## Screening films that contain zinc for a target surface energy

Among 11 films that contain zinc, a crystal is sought whose surface energy lies within 0.03 J/m² of 0.33 J/m². The surface energy is obtained candidate by candidate from r2SCAN calculations in VASP 6.6.1.

For each candidate, the mean nearest-neighbour distance has been determined in earlier calculations. These values are as follows.

```
candidate        crystal structure    film  mean nearest-neighbour distance (Å)
Zn2CdS3(110)                Cmc2_1  11.7 Å                                2.330
ZnPbSeS(10-10)              P6_3mc   3.4 Å                                2.445
ZnCdHgTe3(010)                Imm2   4.5 Å                                2.678
ZnSiAsP(010)                    Cc  11.6 Å                                2.296
ZnIn2Se4(101)                I-42m  10.2 Å                                2.476
ZnGa2S4(101)                 I-42m   9.3 Å                                2.221
Mg4ZnO5(100)                  C2/m  17.2 Å                                2.021
ZnHg4Te5(11-20)                R3m   6.8 Å                                2.740
MgZn2Te3(11-20)               P3m1   8.7 Å                                2.630
ZnSnAs2(110)                 I-42d   4.1 Å                                2.467
CaZn2Sb2(10-11)              P-3m1  13.6 Å                                2.750
```

The choice among the candidates draws on earlier results for films that contain zinc, in which those with a larger mean nearest-neighbour distance mostly have a lower surface energy.

The first candidate is ZnIn2Se4(101), whose surface energy comes out as 0.51 J/m².

The last result is too high, so a crystal with a larger mean nearest-neighbour distance was taken next: ZnCdHgTe3(010), with a mean nearest-neighbour distance of 2.678 Å. It gave 0.20 J/m².

A linear estimate from the last two results suggests a mean nearest-neighbour distance of roughly 2.593 Å. The closest remaining candidate is MgZn2Te3(11-20), with 2.630 Å, whose calculation yielded 0.32 J/m².

As this agrees with the target of 0.33 J/m², the crystal in question is the one sought, found after three runs.